## Tuning the Drude plasma energy of Ti (hcp) by varying the pressure

Using r2SCAN in the unnamed plane-wave code, we searched for the pressure at which the Drude plasma energy of Ti (hcp) came to 4.058 eV, within 0.020 eV. Because runs were possible at 0, 3, 6, 9 and 12 GPa only, the search was restricted to this set of settings.

The search began at 0 GPa, with a result of 3.904 eV. With the first result too low at the outermost setting, only one direction was left to search. I then ran 3 GPa, and it gave 3.983 eV.

A linear estimate from the last two runs put the target at about 5.8 GPa. The closest setting available was 6 GPa, and the run there gave 4.070 eV. The result was within the tolerance, and the search ended here after three runs.